### Biaxial strain in the (10-10) plane at which BaTiO3 (R3m) attains the wanted in-plane stress

At which biaxial strain in the (10-10) plane does the in-plane stress of BaTiO3 (R3m) come to 1.88 GPa, within 0.20 GPa? This is answered by CHGNet 0.3.0+D3(BJ) calculations carried out in the chgnet package. Only -1.6, -0.8, +0.8 and +1.6 % are supported as settings for new runs.

A first run is made at +0.8 %, giving 0.66 GPa. It is known that more stretching needs more tensile stress. With the current value too low, +1.6 % was therefore chosen next, and 1.97 GPa was obtained. This is within the tolerance, and the search ends. An exact 1.88 GPa would correspond to about +1.545 %, as interpolated between the runs.